Goal: a mean nearest-neighbour distance of 2.1307 Å, within 0.0300 Å, among 11 crystals that contain phosphorus. Method: PET-OMAD-S in UPET, applied to one candidate after another.

We already know the mean atomic mass of every candidate. It is listed below:

\begin{tabular}{lrr}
\hline
candidate & structure & mean atomic mass (u) \\
\hline
Sr2Cu6P5 & I4/mmm & 55 \\
Ga4In2Sb3AsP2 & P1 & 84 \\
Al6SbAs4P & P3m1 & 51 \\
Zr4PN3 & Pm-3m & 55 \\
B2PN & Pmn2\_1 & 17 \\
Al2Ga2InP5 & Imm2 & 46 \\
Li4PC2N3 & Amm2 & 12 \\
TaAsP & C2/m & 96 \\
Al4Sb2AsP & Pmm2 & 57 \\
Rh2P & antifluorite & 79 \\
Al2BP3 & C222 & 26 \\
\hline
\end{tabular}

The trend holds within crystals that contain phosphorus. Earlier results link a higher mean atomic mass to a larger mean nearest-neighbour distance in most cases. So the mean atomic mass guides the choice. We calculate Rh2P first. Its mean nearest-neighbour distance is 2.3726 Å. The last result is too high. So the next candidate has a lower mean atomic mass: Al4Sb2AsP, at 57 u. It gives 2.4850 Å. The result for Al4Sb2AsP moved away from the target, against the rule of thumb. So the mean atomic mass is not all that counts. The search continues. We are above the target. We pick a crystal with a lower mean atomic mass. That is Al2BP3, with 26 u, and it gives 2.1363 Å. The target was 2.1307 Å. This crystal meets it, so the search stops here.